The task is to find the share of Ge replaced by Sn at which Mg2Ge (antifluorite) has a Young's modulus of 92 GPa, to within 2 GPa. Each run uses PBEsol in VASP 6.6.1. Runs can only be done at 0, 25, 50, 75 and 100 %. Nothing in between is available.

At 0 %, the first calculation yields 101 GPa.
With the first run at an extreme setting giving too high a value, there was only one way to go, and 50 % was run next, giving 81 GPa.
A straight line through the two latest runs crosses the target at about 22 %. The run at 25 %, nearest to this, gives 91 GPa.
This meets the tolerance, which ends the search after three runs.